The question was at which pressure the lattice parameter a of ZnPbS2 (R-3m) reached 3.840 Å, within 0.007 Å. We answered it with PBE calculations in Quantum ESPRESSO 7.5. We could run the calculations at 0, 2, 4 and 6 GPa and at no other settings.

We started at 0 GPa. The result was 3.893 Å. The current value was too high. The next step followed from the fact that pressure usually shortens the lattice parameters. We chose 4 GPa. It gave 3.818 Å. Fitting a straight line to the last two points gave about 2.8 GPa. At 2 GPa, the nearest available setting, the value was 3.853 Å. No setting met the tolerance. The target of 3.840 Å lay between the results of two neighbouring settings, 2 GPa and 4 GPa. Of the two, 2 GPa came closer, with 3.853 Å. Joining the two results by a straight line gave about 2.7 GPa for the target.